### Screening crystals of space group P2_1/m that contain germanium for a target mean nearest-neighbour distance

The task is to find, among 10 crystals of space group P2_1/m that contain germanium, a crystal whose mean nearest-neighbour distance is 2.45 Å to within 0.03 Å. The mean nearest-neighbour distance is computed with PBEsol in VASP 6.6.1, one crystal after another. Below is the mean atomic mass of each candidate, known before the search starts.

```json
[
  {"candidate": "CoNiSiGe", "mean atomic mass (u)": 54.6},
  {"candidate": "Ru2SiGe", "mean atomic mass (u)": 75.7},
  {"candidate": "Si2GeP4", "mean atomic mass (u)": 36.1},
  {"candidate": "Na5InGe2", "mean atomic mass (u)": 46.9},
  {"candidate": "HfSiGeN4", "mean atomic mass (u)": 47.9},
  {"candidate": "Ir2SiGe", "mean atomic mass (u)": 121.3},
  {"candidate": "SiGeSn2", "mean atomic mass (u)": 84.5},
  {"candidate": "Co2SiGe", "mean atomic mass (u)": 54.6},
  {"candidate": "ZrGeO4", "mean atomic mass (u)": 38.0},
  {"candidate": "HfTiSiGe", "mean atomic mass (u)": 81.8}
]
```

Previous results for crystals of space group P2_1/m that contain germanium indicate that the mean nearest-neighbour distance is mostly larger when the mean atomic mass is higher. That helps us choose among the candidates. The first candidate is HfSiGeN4, and its mean nearest-neighbour distance comes out as 1.82 Å. The result is below target, so SiGeSn2, with a higher mean atomic mass of 84.5 u, is next. It gives 2.50 Å. Fitting a straight line to the last two results points to a mean atomic mass of about 81.8 u. The nearest candidate left is HfTiSiGe with 81.8 u, and we find 2.55 Å. For HfTiSiGe the rule of thumb fails, since its result lies further from the target. Other factors besides the mean atomic mass matter, and the search continues. To bring the value down, the search turns to Ru2SiGe, which has a lower mean atomic mass of 75.7 u. Its result is 2.45 Å. So this is the crystal we were looking for.